At which share of P replaced by As does the lattice parameter a of AlP (zinc blende) reach 5.47 Å, within 0.01 Å? We answer this with PBEsol calculations in Quantum ESPRESSO 7.5. Our setup supports runs at 0, 25, 50, 75 and 100 % only.

Starting at 100 %, the calculation gives 5.68 Å. An extreme setting gives the first value, and that value is too high. The search therefore continues on the one remaining side with 75 %, which returns 5.63 Å.

Continuing in the same direction, we run at 50 %, which returns 5.57 Å. A straight line through the two latest results meets the target near 8 %, so the next run uses 0 % and returns 5.47 Å. With the result inside the tolerance around the target of 5.47 Å, the search finishes after four runs.